This page tracks a search: what thickness of a film with (010) faces brings the ionisation energy of ZrO2 (P2_1/c) to 3.621 eV, to within 0.009 eV? The calculations use PBE in GPAW 26.7.0. We can run the calculations only at 5.2, 7.9, 10.5 and 13.1 Å.

We start at 10.5 Å and get 3.642 eV. This is too high, and one run does not show which way to go, so we try 5.2 Å next. It gives 3.868 eV. The last step moves the result in the wrong direction. We turn back to 13.1 Å and get 3.620 eV. With 3.620 eV at 13.1 Å, the search ends after three runs.